Searching crystals that contain aluminium for a target formation energy

Our task is to find, among 10 crystals that contain aluminium, a crystal with a formation energy of -0.96 eV/atom, within 0.04 eV/atom. Each candidate is calculated in turn with LDA, using VASP. The following table summarises the mean nearest-neighbour distance for all candidates, as obtained in earlier calculations.

```
candidate  structure  mean nearest-neighbour distance (Å)
YAl5N6        P4/mmm                               1.9634
AlB3PN3         P3m1                               1.6681
Al3Ni2         P-3m1                               2.3993
Al8CoNi3      P4/mmm                               2.4126
Al2PdRu       P4/mmm                               2.5601
ZnAlGaSe4        I-4                               2.3999
Al3Rh       P6_3/mmc                               2.4814
ZnAl          P4/mmm                               2.5927
ScAlCu2O4      P-3m1                               1.8580
Ta4AlGeC2      P-6m2                               2.3114
```

Within crystals that contain aluminium, earlier results show that a higher formation energy is mostly found together with a larger mean nearest-neighbour distance, and we let this guide the choice. For the first candidate, ZnAl, the formation energy comes to 0.09 eV/atom. As the last result is too high, we pick YAl5N6, whose mean nearest-neighbour distance of 1.9634 Å is smaller, and find -1.47 eV/atom. As the last result is too low, we pick Ta4AlGeC2, whose mean nearest-neighbour distance of 2.3114 Å is larger, and find -0.55 eV/atom. At this point the search can go no further. The rule we have followed, together with what the calculations have shown, puts the mean nearest-neighbour distance of the wanted crystal somewhere between 1.9634 Å and 2.3114 Å, yet none of the remaining candidates lies there. Of everything computed in the three runs, the value for Ta4AlGeC2 came closest, at -0.55 eV/atom.